At which biaxial strain in the (0001) plane does the minimum direct gap of Na3ICl2 (P-3m1) reach 3.009 eV, within 0.007 eV? PBE calculations in VASP 6.6.1 answer this. You can run the calculation at 0, +0.8, +1.6 and +2.4 %, but at no other setting.

Starting point: 0 %, giving 2.961 eV.

Since the first run, at an extreme setting, came out too low, the search can only move in one direction. +1.6 % is next and yields 3.052 eV.

From a straight line through the last two points, the target lies at about +0.84 %. At +0.8 %, the nearest available setting, the run gives 3.010 eV.

That meets the target 3.009 eV within the tolerance. Search complete after three runs.